We want to find the biaxial strain in the (001) plane at which Ti3Pt3SiGe2 (I-4m2) has a volume per atom of 17.91 Å³, allowing 0.03 Å³ either way. Each run is a calculation with PBE in CP2K. Runs are available at 0, +1.5, +3 and +4.5 % and at no other settings.

A first calculation at 0 % yields 17.69 Å³. The value so far is too low. We know that stretching a crystal usually gives it more volume, so the next setting to try is +1.5 %. It gives 17.91 Å³. This lies within the tolerance, so we are done.